**Screening crystals that contain nitrogen for a prescribed minimum direct gap**

A crystal with a minimum direct gap of 3.08 eV within 0.10 eV is sought among 10 crystals that contain nitrogen. The calculations, performed one candidate at a time, employ GLLB-SC in GPAW. The geometries used here were obtained from an earlier relaxation with r2SCAN+rVV10.

The table below lists the previously known mean atomic mass of each candidate.

```
candidate  structure  mean atomic mass (u)
BN             P-6m2                 12.41
AlN         P6_3/mmc                 20.49
GaN         P6_3/mmc                 41.87
GaBN2          P-62m                 27.14
AlB2N3            Cm                 15.10
GaBN2           Aem2                 27.14
AlB2N3          C2/m                 15.10
Al3B4N7           Cm                 15.87
BN              Fmm2                 12.41
BN          P6_3/mmc                 12.41
```

The choice of the next candidate is informed by earlier results for crystals that contain nitrogen, in which the minimum direct gap tends to be smaller where the mean atomic mass is higher.

1. The first candidate is BN (Fmm2), with a calculated minimum direct gap of 7.28 eV.
2. This result is too high, so a crystal with a higher mean atomic mass is chosen next: GaBN2 (P-62m), with a mean atomic mass of 27.14 u. It gives 4.95 eV.
3. The linear estimate based on the preceding two results gives a mean atomic mass of roughly 38.96 u. We therefore calculate GaN (41.87 u), the closest remaining candidate, and obtain 3.11 eV.

This crystal is therefore the one sought, and the search ends after three runs.